Search for a target longitudinal speed of sound among crystals that contain aluminium

Among 12 crystals that contain aluminium, one with a longitudinal speed of sound of 4.018 km/s within 0.200 km/s is sought. Each candidate is calculated separately using PET-OMAD-S in UPET 0.3.1.

Values of the mean nearest-neighbour distance from earlier calculations are available for the candidates and are summarised below.

```
candidate     structure  mean nearest-neighbour distance (Å)
Al2In3P5          I-4m2                                2.459
Ta2Al5Cu         P4/mmm                                2.688
Sc3AlInN5           R3m                                2.196
YScAl2N4           P2/m                                2.140
YScAl4N6             Cm                                1.935
InAlSb2             R3m                                2.704
Al2InPt           P-3m1                                2.571
AlIn4P5             R3m                                2.487
Al6Cu3Ir           P3m1                                2.460
Al2InBSb2As2       Amm2                                2.386
Al2AsP           Pmn2_1                                2.388
Al3GaAg4S8           C2                                2.325
```

For crystals that contain aluminium, earlier results indicate that the longitudinal speed of sound is mostly lower when the mean nearest-neighbour distance is larger. This rule guided the next choice.

The first candidate is Sc3AlInN5, with a longitudinal speed of sound of 8.260 km/s. The value exceeds the target. Next is InAlSb2, whose mean nearest-neighbour distance is larger, at 2.704 Å. The result is 3.990 km/s. With this result the search is complete: this crystal is the one required.